# Setting strain along [11-20] under uniaxial stress so that Se (P3_221) has the wanted minimum direct gap

At which strain along [11-20] under uniaxial stress does the minimum direct gap of Se (P3_221) reach 0.387 eV, within 0.004 eV? We answer this with PBE+D3(BJ) calculations in GPAW. Only the settings -2.25, -1.5, -0.75 and 0 % are available, so the search is limited to these values.

Run one is at -0.75 %. It gives 0.447 eV. Too high so far. To learn which way to move, we add a run at -2.25 %, which gives 0.389 eV. That is within the tolerance, and the search ends after two runs.